The question addressed here is which biaxial strain in the (0001) plane yields a strain normal to the plane of −0.81 % for HfTiS4 (P-3m1), within 0.07 %. It is answered by PBE+D3(BJ) calculations in VASP. The settings accessible to the calculations are restricted to -2, -1, +1 and +2 %.

Starting at −1 %, the calculation yields 0.34 %. The last value was found to be too high. This points to the side of +2 %, because a crystal that is stretched in a plane usually gets thinner across it, and a value of −0.77 % was obtained with that setting. This is within the tolerance of the target, −0.81 %, and the search was ended after two runs.